The search covers 11 crystals of two elements, looking for a mean nearest-neighbour distance of 2.71 Å give or take 0.03 Å. Each candidate is calculated in turn, with PBE in CP2K 2026.2. The candidates, with their known mean atomic mass:

| candidate | structure | mean atomic mass (u) |
|---|---|---|
| Si11C | C2 | 27 |
| FeAg | P4/mmm | 82 |
| InPt3 | Cu3Au type | 175 |
| Rb2Se | antifluorite | 83 |
| Si7C | P-43m | 26 |
| Nb4C3 | R3m | 58 |
| Nb3Ga | Cu3Au type | 87 |
| NiSi | Pnma | 43 |
| MgF2 | rutile | 21 |
| PtMo | WC type | 146 |
| WS2 | Fd-3m | 83 |

Earlier results for crystals of two elements show that those with a higher mean atomic mass mostly have a larger mean nearest-neighbour distance. This guides the choice here, though the rule is drawn from crystals of two elements only. First candidate: Nb4C3. It gives 2.21 Å. Too low. The next candidate should have a higher mean atomic mass, so Rb2Se (83 u) is tried. It gives 3.53 Å. On a linear estimate the target needs a mean atomic mass of about 67 u. Among the remaining candidates, FeAg is closest at 82 u. Its result is 2.73 Å. This crystal is the one sought. The search is complete after three runs.